**Search among crystals that contain niobium for a crystal with a specified maximum zone-centre phonon frequency without LO shift**

Among 13 crystals that contain niobium, the aim was to find one with a maximum zone-centre phonon frequency without LO shift of 1002.4 cm⁻¹ within 20.0 cm⁻¹. The maximum zone-centre phonon frequency without LO shift was calculated for one candidate at a time with r2SCAN+D3(BJ) in the unnamed plane-wave code. Values of the volume per atom from earlier calculations are given for all candidates in the table that follows.

```json
[
  {"candidate": "NbSe2", "structure": "R3m", "volume per atom (Å³)": 22.03},
  {"candidate": "NbSn3S8", "structure": "P-3m1", "volume per atom (Å³)": 22.57},
  {"candidate": "LiNbO3", "structure": "R-3", "volume per atom (Å³)": 10.94},
  {"candidate": "ZrNb3S8", "structure": "P-3m1", "volume per atom (Å³)": 20.02},
  {"candidate": "ScNbO4", "structure": "P2/c", "volume per atom (Å³)": 11.53},
  {"candidate": "NbBr3O", "structure": "C2/m", "volume per atom (Å³)": 24.69},
  {"candidate": "Nb3VC2", "structure": "P3m1", "volume per atom (Å³)": 13.16},
  {"candidate": "NbBO4", "structure": "I4_1/amd", "volume per atom (Å³)": 8.82},
  {"candidate": "NbTe2", "structure": "R3m", "volume per atom (Å³)": 26.88},
  {"candidate": "NaNbO3", "structure": "R-3", "volume per atom (Å³)": 12.59},
  {"candidate": "KNbO3", "structure": "R-3", "volume per atom (Å³)": 14.98},
  {"candidate": "Ba2LaNbO6", "structure": "C2/m", "volume per atom (Å³)": 16.04},
  {"candidate": "TaNbC2", "structure": "P4/mmm", "volume per atom (Å³)": 11.07}
]
```

For crystals that contain niobium, previous results indicated that a larger volume per atom was mostly accompanied by a lower maximum zone-centre phonon frequency without LO shift. This trend was used to choose the next candidate. The first candidate was Ba2LaNbO6, for which the maximum zone-centre phonon frequency without LO shift came out as 770.7 cm⁻¹. The value was below the target. A crystal with a smaller volume per atom, LiNbO3 at 10.94 Å³, was calculated next and yielded 793.0 cm⁻¹. The result was too low, so a crystal with a smaller volume per atom was chosen next: NbBO4, with a volume per atom of 8.82 Å³. It gave 994.0 cm⁻¹. This matched the target of 1002.4 cm⁻¹ within the tolerance, so this crystal was the one being looked for.